For VPtTe4 (P2/m), the biaxial strain in the (100) plane is varied until the in-plane stress equals 2.09 GPa within 0.20 GPa. All runs use PBE+D3(BJ) in GPAW 26.7.0. Calculations are possible at -3, -1.5, +1.5 and +3 % and at no other setting.

At −1.5 %, the first result is −1.42 GPa. The value so far is too low. Since more stretching needs more tensile stress, +3 % was run next. It gave 2.63 GPa.

The target is enclosed by the runs at −1.5 % and +3 %, so +1.5 % is run next and gives 1.39 GPa. No setting meets the target. The results for the neighbouring settings +1.5 % and +3 % bracket 2.09 GPa, yet both fall outside the tolerance. +3 % comes closest, at 2.63 GPa. A straight line between the two results reaches the target near +2.3 %.